Target: a band gap of 6.38 eV for HfO2 (P4_2/nmc), within 0.02 eV. To get there, the biaxial strain in the (001) plane is changed and each run is calculated in VASP 6.6.1 with mBJ. Before these calculations, all structures had been relaxed using PBE. Calculations are limited to -3, -2, -1 and 0 %.

The first setting tried is 0 %, which gives 6.32 eV. Too low on the first run, which already used an extreme setting. The remaining choices all lie on one side. Trying -1 %: 6.41 eV. Between -1 % and 0 % the result passes 6.38 eV, yet both miss the tolerance. There is no setting in between. Best available: -1 %, giving 6.41 eV. By a straight line between the two, the target would be reached at roughly -0.7 %.